Search among films that contain magnesium for a set surface energy

This entry records a search among 16 films that contain magnesium for one with a surface energy of 0.456 J/m², within 0.100 J/m². Candidates are calculated one after another with PET-OMAD-S, using UPET. Previously calculated values of the mean nearest-neighbour distance are as follows for each candidate.

```
candidate          crystal structure    film  mean nearest-neighbour distance (Å)
Mg2Zn(101)                    I4/mmm  12.4 Å                               2.7702
MgCd3Te2S2(11-20)                R3m  10.8 Å                               2.5734
MgZn3O4(010)                    Amm2   3.9 Å                               1.8967
MgAu(110)                  CsCl type  20.8 Å                               2.8003
MgSe(110)                zinc blende  16.8 Å                               2.5399
Mg2Hg2SeS3(11-20)                R3m   4.2 Å                               2.3857
Mg3ZnS4(11-20)                  R-3m   5.5 Å                               2.4758
MgGeN2(010)                   Pna2_1   6.6 Å                               1.8599
MgHg4Te5(100)                  I-4m2   9.2 Å                               2.7628
MgSnN2(11-20)                  P-6m2   7.5 Å                               2.1050
MgGa2SiN4(100)                 I-42m   4.5 Å                               1.8090
Mg3Sn(0001)                 P6_3/mmc  12.9 Å                               3.0914
Mg3Zn2O5(001)                   Immm  22.7 Å                               2.0847
MgHg2SeS2(11-20)                P3m1   8.4 Å                               2.4695
MgAg3(100)                    I4/mmm   8.2 Å                               2.8324
Mg2Pt(101)                    I4/mcm  10.5 Å                               2.6387
```

Among films that contain magnesium, a larger mean nearest-neighbour distance has mostly gone with a lower surface energy in earlier results. The search uses this to pick the next candidate. The search starts with Mg2Pt(101), which gives 1.141 J/m². As the result is too high, the search moves to a larger mean nearest-neighbour distance, choosing MgAg3(100) (2.8324 Å). This gives 1.131 J/m². Too high, so Mg3Sn(0001) is chosen next for its larger mean nearest-neighbour distance of 3.0914 Å. Its result is 0.514 J/m². This is the crystal that matches 0.456 J/m², so the search finishes here.